Finding the right pressure for a chosen lattice parameter a in KNbSe3 (R3m)

For KNbSe3 (R3m), the aim is a lattice parameter a of 7.097 Å, within 0.010 Å. The question is what pressure gets there, and PET-MAD-S 1.6 calculations in UPET answer it. The calculations can only be run at a fixed set of settings: 0, 1.5, 3 and 4.5 GPa.

At 3 GPa, the starting point, the result is 7.118 Å. The result so far is too high, and physics points the way: pressure usually shortens the lattice parameters. Moving accordingly to 4.5 GPa gives 7.067 Å. The two neighbouring settings 3 GPa and 4.5 GPa straddle the target of 7.097 Å, but neither result is close enough to count. The smaller miss belongs to 3 GPa, with 7.118 Å. Joining the two results with a straight line puts the target at about 3.6 GPa.